Crystals of space group Cm: crystal with a given effective hole mass

Task: among 12 crystals of space group Cm, find one with an effective hole mass of 0.835 mₑ (tolerance 0.030 mₑ). Method: PBE+D3(BJ), in CP2K, one candidate per run. Structural relaxation was done separately, with PBEsol. Values of band gap from earlier calculations are as follows.

| candidate | band gap (eV) |
|---|---|
| AlGa5As2P4 | 1.36 |
| GaAlSb2 | 0.61 |
| MgZnO2 | 1.87 |
| MgZn2Cd2O5 | 0.52 |
| Cs2Ge2I3Br3 | 0.51 |
| AlGaB2N4 | 4.02 |
| Al2GaIn2Sb5 | 0.41 |
| Al3Ga3Sb5P | 0.36 |
| Tl2Ge2I3Br3 | 0.60 |
| Ga3In3AsP5 | 0.45 |
| Al5As2P3 | 1.48 |
| Mg2Al3GaO8 | 3.41 |

Earlier results for crystals of space group Cm show that those with a larger band gap mostly have a larger effective hole mass. This guides the choice among the candidates.

For Mg2Al3GaO8, the first candidate, the effective hole mass is 1.190 mₑ. Too high, so a crystal with a smaller band gap is next: MgZnO2, with band gap 1.87 eV. It gives 0.847 mₑ. The target is 0.835 mₑ, and this crystal meets it. Total: two runs.